Which of 17 antimony-doped crystals has a change in volume per atom of 1.70 %, within 0.20 %? The change in volume per atom is calculated for one candidate at a time with PBEsol in VASP. The following table gives, for each candidate, the distance to the site's neighbours as found in earlier calculations.

| candidate | crystal structure | defect | mean distance to neighbours (Å) |
|---|---|---|---|
| Si2Sn | P3m1 | Sb-doped, cell of 36 atoms | 2.5948 |
| YNi2Si2 | I4/mmm | Sb-doped, cell of 25 atoms | 2.5099 |
| CdHg2S3 | P3m1 | Sb-doped, cell of 24 atoms | 2.6578 |
| La2BiO2 | I4/mmm | Sb-doped, cell of 25 atoms | 3.8845 |
| Mg2Ge | antifluorite | Sb-doped, cell of 24 atoms | 2.9284 |
| TlPbI3 | Cmcm | Sb-doped, cell of 30 atoms | 3.0996 |
| Si2GeN4 | I-42d | Sb-doped, cell of 28 atoms | 2.0766 |
| Mg4TeS3 | P3m1 | Sb-doped, cell of 32 atoms | 2.7285 |
| CaIn2Si2 | Cmm2 | Sb-doped, cell of 30 atoms | 2.9307 |
| ZnCdSnO4 | Imma | Sb-doped, cell of 28 atoms | 2.0729 |
| TiTeO | P3m1 | Sb-doped, cell of 27 atoms | 2.5602 |
| ZnSnSe2 | Pm | Sb-doped, cell of 32 atoms | 3.2534 |
| NiPdSi | P-62m | Sb-doped, cell of 27 atoms | 2.4903 |
| LaRu2Si2 | I4/mmm | Sb-doped, cell of 25 atoms | 2.5533 |
| Pb3TeSe2 | P-3m1 | Sb-doped, −1.5% biaxial strain in the (0001) plane, cell of 24 atoms | 3.1160 |
| Si7Sn | I-42m | Sb-doped, cell of 32 atoms | 2.6002 |
| HgCdTe2 | P-4m2 | Sb-doped, cell of 32 atoms | 2.7311 |

Among antimony-doped crystals, a larger distance to the site's neighbours has mostly gone with a smaller change in volume per atom in earlier results, and the choice is guided by this.

The search begins with Sb-doped Si2Sn, which gives 0.08 %. With the result below the target, Sb-doped Si2GeN4 follows, having a distance to the site's neighbours of 2.0766 Å, which is smaller. Its result is 4.88 %. A straight line through the last two results puts the target at a distance to the site's neighbours of about 2.4199 Å. Of the candidates left, Sb-doped NiPdSi comes nearest (2.4903 Å), and it gives 3.20 %. The value lies above the target, so Sb-doped TiTeO, whose distance to the site's neighbours of 2.5602 Å is larger, is calculated next, giving 1.68 %. As the value meets the target of 1.70 % within the tolerance, the search ends with this crystal.